# Searching crystals of space group P-3m1 for a given volume per atom

Which of 11 crystals of space group P-3m1 has a volume per atom of 18.710 Å³, within 0.300 Å³? To answer this, the candidates are calculated one at a time with PBEsol in the unnamed plane-wave code. The table lists each candidate with its mean atomic mass, which is already known.

```
candidate   mean atomic mass (u)
Na2PdC2                    35.28
ZnNiGe2                    67.33
Ti2RuC2N                   39.14
Ti3SnPb2O9                 54.71
SrZn2Sb2                   92.38
AlCo2                      48.28
Sc2AlN3                    26.49
Nb2W                      123.22
Ba2SrTi3O9                 43.32
InBN2                      38.41
EuZn2P2                    68.93
```

Earlier work on crystals of space group P-3m1 gives a rule. A higher mean atomic mass mostly means a larger volume per atom. The search follows this rule. The search begins with Ba2SrTi3O9, which gives 12.274 Å³. This falls short of the target. The next crystal, EuZn2P2, has a higher mean atomic mass of 68.93 u. Its result is 18.805 Å³. The value is close enough to 18.710 Å³. This crystal is therefore the answer.